Which of 14 crystals that contain titanium has a band gap of 1.802 eV, to within 0.100 eV? To answer this, the band gap is calculated candidate by candidate with PBEsol, using ABINIT 10.8.3. As a preliminary step, the crystal structures had been relaxed with PBE, and these structures were then used unchanged.

Already available for every candidate is the mean atomic mass, listed in the following table.

```
candidate     structure  mean atomic mass (u)
Sr3HfTi2O9       P4/mmm                 45.41
ZrTiPb2O6        P4/mmm                 64.95
TiSiO4            F-43m                 23.32
MgTiO3              R-3                 24.03
TiGa2O5            C2/c                 33.41
Ba2TiSnO6        P4/mmm                 53.72
HfTiPb2O6        P4/mmm                 73.68
Ba3ZrTi2O9         Cmmm                 49.53
TiNb          CsCl type                 70.39
TiSi2              Cmcm                 34.68
Ba2HfTiO6          Amm2                 59.70
TiTaVMoSi8         Pmm2                 50.03
Ti3Pt             Pm-3n                 84.67
TiGe        zinc blende                 60.25
```

Since earlier results for crystals that contain titanium show a smaller band gap mostly accompanying a higher mean atomic mass, this relation serves as a guide in the search.

For TiGa2O5, with which the search opens, the result is 2.308 eV.

Since the result lies above the target, we turn to a crystal with a higher mean atomic mass, namely Sr3HfTi2O9 at 45.41 u. It gives 1.766 eV.

With this value inside the tolerance, the crystal sought has been found, and the search ends after two runs.